Target: a transverse strain of 0.300 % for In2PN (Pmc2_1), within 0.060 %. Calculations with PBEsol in the unnamed plane-wave code search over strain along [100] under uniaxial stress. The search is limited to runs at -2, -1, +1 and +2 %.

At −2 %, the result is 0.581 %. It is known that a crystal that is stretched in one direction usually shrinks across it. With the current value too high, the next setting is +1 %, giving −0.294 %. The last two runs, joined by a straight line, point to about −1.0 %. −1 % is the closest available and gives 0.289 %. The result lies within tolerance, and the search is complete after three runs.